# Adjusting the strain along [100] under uniaxial stress to set the uniaxial stress of BaH2 (Pnma)

The question was at which strain along [100] under uniaxial stress the uniaxial stress of BaH2 (Pnma) would reach 0.7 GPa, within 0.1 GPa. Calculations with optB88-vdW in SIESTA were used to answer it. Calculations could be performed at -2.4, -1.2, +1.2 and +2.4 %, and at these settings alone.

At +1.2 %, the first calculation yielded 0.5 GPa. So far the result had been too low. It is known that more stretching needs more tensile stress. The search therefore moved to +2.4 %, and this gave 1.0 GPa. Although the target of 0.7 GPa lay between the results of the adjacent settings +1.2 % and +2.4 %, neither result fell within the tolerance. +1.2 % came closest, giving 0.5 GPa. Interpolating linearly between the two results, the target would have been reached at about +1.7 %.